The aim is to find, among 9 crystals that contain iron, a crystal whose band gap on the k-point mesh is 3.47 eV, to within 0.10 eV. Candidates are calculated one after the other using PBE+U in VASP. Gaps under 0.1 eV are given as zero.

The table below lists the formation energy of each candidate, taken from earlier calculations.

```json
[
  {"candidate": "Li3CdFe4O8", "structure": "C2/m", "formation energy (eV/atom)": -1.759},
  {"candidate": "Cd3FeCoO6", "structure": "R-3c", "formation energy (eV/atom)": -1.337},
  {"candidate": "RbVFeF6", "structure": "Imma", "formation energy (eV/atom)": -3.027},
  {"candidate": "Rb4K2Fe2O5", "structure": "C2/m", "formation energy (eV/atom)": -1.471},
  {"candidate": "Sr2FeF6", "structure": "Cmce", "formation energy (eV/atom)": -3.664},
  {"candidate": "LiCdFeF6", "structure": "P-31c", "formation energy (eV/atom)": -2.747},
  {"candidate": "BaNdFe2O5", "structure": "Pmma", "formation energy (eV/atom)": -2.579},
  {"candidate": "Sr2Fe2CuO5", "structure": "Immm", "formation energy (eV/atom)": -2.030},
  {"candidate": "CsCdFeF6", "structure": "Imma", "formation energy (eV/atom)": -2.751}
]
```

The choice here is guided by earlier results for crystals that contain iron, where a higher formation energy has mostly come with a smaller band gap on the k-point mesh. Starting with Cd3FeCoO6, the calculation gives 0.74 eV. To bring the value up, a crystal with a lower formation energy is needed. CsCdFeF6, with a formation energy of −2.751 eV/atom, gives 3.49 eV. So this is the crystal in question, and the search stops after two runs.